The question is which of 13 crystals that contain zirconium has a band gap within 0.08 eV of 1.04 eV. HSE06@PBE calculations in GPAW 26.7.0 are done for one candidate at a time. All structures used here had previously been relaxed with PBE+D3(BJ). Each candidate is listed below with its known mean atomic mass.

```
candidate         mean atomic mass (u)
ZrHf2S6 (P-31m)                   71.2
ZrI4 (P2/c)                      119.8
ZrHfSe3S3 (Pm)                    75.4
ZrSnN2Cl2 (C2/m)                  51.5
Zr3SnSe7S (P3m1)                  81.4
ZrS2 (P6_3mc)                     51.8
ZrSnS4 (P-3m1)                    56.4
ZrHfSe2S2 (P3m1)                  82.0
ZrF4 (Ccce)                       33.4
Zr3HfSe7S (P3m1)                  86.4
ZrHfSe4 (P2_1/m)                  97.6
ZrHfSe2S2 (Cm)                    82.0
ZrHf3S8 (P2/m)                    73.6
```

Among crystals that contain zirconium, a higher mean atomic mass has mostly gone together with a smaller band gap in earlier results, and the choice was made accordingly. The first calculation is for ZrS2 and gives 1.77 eV. Too high a value calls for a higher mean atomic mass. The next candidate, ZrSnS4 with 56.4 u, gives 1.71 eV. The value exceeds the target. Next is ZrHf2S6, whose mean atomic mass is higher, at 71.2 u. The result is 1.71 eV. Since the value is too high, the next candidate should have a higher mean atomic mass. Zr3SnSe7S (81.4 u) is chosen and gives 0.99 eV. This is the crystal being searched for, and the search ends after four runs.